### Which of the films with (11-20) faces meets the electron affinity requirement

Which of 13 films with (11-20) faces has an electron affinity of 4.500 eV, within 0.050 eV? To answer this, the electron affinity is calculated with r2SCAN in GPAW for one candidate after another. The calculations were performed on crystal structures previously relaxed with PBEsol. From earlier calculations, the band gap is already known for each candidate. The values are as follows.

```
candidate,crystal structure,film,band gap (eV)
Al3As2P(11-20),P3m1,9.9 Å,1.13
GaInBP3(11-20),P3m1,7.5 Å,1.10
CdHgTeSe(11-20),P3m1,4.5 Å,2.10
SiGe3(11-20),P3m1,"11.8 Å, H-capped",1.17
Al2AsP(11-20),R3m,11.8 Å,1.40
CdSnTeSe(11-20),R3m,8.5 Å,0.82
GaAlN2(11-20),P3m1,7.9 Å,2.66
Si2Ge5C(11-20),P3m1,9.4 Å,0.43
Al2Ga4Sb3As3(11-20),–,"8 Å, Sb at the surface",0.74
SiGe(11-20),wurtzite,"7.8 Å, H-capped",1.96
LiScS2(11-20),P-6m2,4.3 Å,2.42
CdS(11-20),wurtzite,10.3 Å,2.19
Al3GaO6(11-20),R-3,9.7 Å,3.82
```

Earlier results for films with (11-20) faces show that those with a larger band gap mostly have a smaller electron affinity. This guides the choice of candidates.

We start with LiScS2(11-20), which gives 3.355 eV. The result is below the target. We therefore move to a crystal with a smaller band gap, namely Si2Ge5C(11-20) (0.43 eV), which gives 4.528 eV. This crystal meets the requirement, and the search ends here.